Among 11 crystals of space group P-6m2 that contain selenium, we look for one whose density of states near the Fermi level equals 0.49 states/eV per atom to within 0.02 states/eV per atom. The density of states near the Fermi level is calculated with rVV10 in the unnamed plane-wave code, one candidate after another.

The table below gives the volume per atom of every candidate, taken from earlier calculations.

```
candidate	volume per atom (Å³)
CdPbSe2	35.37
NbFeTe2Se2	23.92
KGaSeS	29.10
NbSbSe4	25.13
ReMoSe4	21.31
CdSnSe2	34.60
NbWSe4	22.13
TaFeSe2S2	19.79
TaFeTe2Se2	23.70
CdGeSe2	31.54
HgGeSe2	32.45
```

Within crystals of space group P-6m2 that contain selenium, earlier results show that a lower density of states near the Fermi level is mostly found together with a larger volume per atom, and we let this guide the choice.

The first candidate is TaFeTe2Se2, and the calculation gives a density of states near the Fermi level of 0.62 states/eV per atom. This is too high, so a crystal with a larger volume per atom is chosen next: KGaSeS, with a volume per atom of 29.10 Å³. It gives 0.57 states/eV per atom. As the last result is too high, we pick HgGeSe2, whose volume per atom of 32.45 Å³ is larger, and find 0.33 states/eV per atom. A linear estimate from the last two results places the target near a volume per atom of 30.22 Å³. Among those left, CdGeSe2 comes closest with 31.54 Å³, and the calculation gives 0.49 states/eV per atom. This crystal thus meets the target of 0.49 states/eV per atom within the tolerance, and the search is complete after four runs.